The task is to find the pressure at which KScHf2O6 (Amm2) has a density of 7.0 g/cm³, within 0.1 g/cm³. The calculations are carried out with PBEsol in VASP. Calculations can only be run at the following settings: 0, 2.5, 5 and 10 GPa.

We start at 2.5 GPa, which gives 6.7 g/cm³. Our value is too low. It is known that pressure raises the density, so the search continues with 5 GPa. This gives 6.8 g/cm³. From a straight line through the two most recent points, the target lies near 10.0 GPa. At 10 GPa, the nearest available setting, the result is 7.0 g/cm³. As this falls within the tolerance, we stop the search, having made three runs in total.